Progress report: biaxial strain in the (0001) plane and the band gap of K6ZnSe4 (P6_3mc)

The question for K6ZnSe4 (P6_3mc) is at which biaxial strain in the (0001) plane its band gap reaches 2.11 eV, within 0.01 eV. I am answering it with r2SCAN calculations in VASP 6.6.1. Runs are possible only at -1.5, -0.75, 0, +0.75 and +1.5 %, so the answer has to come from these settings.

My first calculation was at +0.75 %. The result is 2.06 eV. The value is below the target, and with a single point I cannot tell which way to move. I tried 0 % next and got 2.11 eV. That is close enough to the target of 2.11 eV, and the search ends here.